### Tuning the density of ZrHf2TiS8 (P-42m): a search over pressure

At which pressure does the density of ZrHf2TiS8 (P-42m) come to 5.94 g/cm³, within 0.02 g/cm³? Calculations with LDA, run in GPAW, are used to find out. Runs can be carried out at 0, 2.5, 5, 7.5 and 10 GPa, and nowhere in between.

The search begins at 0 GPa, which gives 5.52 g/cm³.

At this stage the result is too low. It is known that pressure raises the density, so the search moved to 2.5 GPa, which gave 5.64 g/cm³.

The change was in the right direction but insufficient. At 7.5 GPa, further along, the result is 5.85 g/cm³.

A straight line through the last two runs reaches the target at about 9.6 GPa. The nearest available setting is 10 GPa, which gives 5.95 g/cm³.

This lies within the tolerance, so the search ends here.